# Setting the volume per atom of GePbCS (P3m1) through the biaxial strain in the (0001) plane

The volume per atom of GePbCS (P3m1) should reach 20.08 Å³, within 0.03 Å³. The biaxial strain in the (0001) plane needed for this is found from PBE+D3(BJ) calculations in GPAW 26.7.0. Calculations are available only at the following settings: -1.5, -1, -0.5 and 0 %.

A first run is made at −0.5 %. It gives 19.90 Å³.

It is known that stretching a crystal usually gives it more volume. As the value is too low, the search moves to 0 % and obtains 20.06 Å³. The target of 20.08 Å³ is thus met within the tolerance, and the search stops here.